### Crystals that contain silver: matching a target Debye temperature

The task is to find which of 13 crystals that contain silver has a Debye temperature of 192 K, within 10 K. The Debye temperature is calculated for one candidate at a time, with LDA in SIESTA.

Earlier calculations give the volume per atom of each candidate. The table lists them.

| candidate | structure | volume per atom (Å³) |
|---|---|---|
| InAgSe2 | I-42d | 27.0 |
| AgInTe2 | I-42d | 32.1 |
| InAgTeSe | I2_12_12_1 | 29.3 |
| NaGa2AgSe4 | I-4 | 24.7 |
| CuAg2Sn | Pmm2 | 16.5 |
| LiAgGeN2 | P-4m2 | 11.7 |
| AlAg | R-3m | 15.8 |
| NaAl2AgSe4 | I-4 | 24.4 |
| LiTaNbAgO6 | R3 | 11.1 |
| AgAu3 | Cu3Au type | 16.6 |
| AlCd2AgTe4 | I-42m | 31.3 |
| AlCdAgHgTe4 | I-4 | 31.4 |
| TaAgO3 | cubic perovskite | 12.0 |

Earlier results for crystals that contain silver show a trend. Those with a larger volume per atom mostly have a lower Debye temperature. This guides the choice. The rule applies only to crystals that contain silver.

The search starts with AlCd2AgTe4. The result is 175 K.

Too low. The next pick is InAgTeSe, whose volume per atom is smaller, at 29.3 Å³. The result is 164 K.

Against the rule of thumb, InAgTeSe moved the value away from the target. The volume per atom does not settle everything. The search carries on. Since the value is too low, I move to InAgSe2, whose volume per atom is smaller at 27.0 Å³. The result is 172 K.

That is too low. The next candidate has a smaller volume per atom. It is NaGa2AgSe4, with a volume per atom of 24.7 Å³. It gives 170 K.

For NaGa2AgSe4, the value went the wrong way. The rule of thumb failed here. The volume per atom alone does not decide. The search continues. Since the result is below the target, we turn to a crystal with a smaller volume per atom, namely NaAl2AgSe4 (24.4 Å³). It gives 186 K.

NaAl2AgSe4 gives 186 K. That meets the target of 192 K. The search took five runs.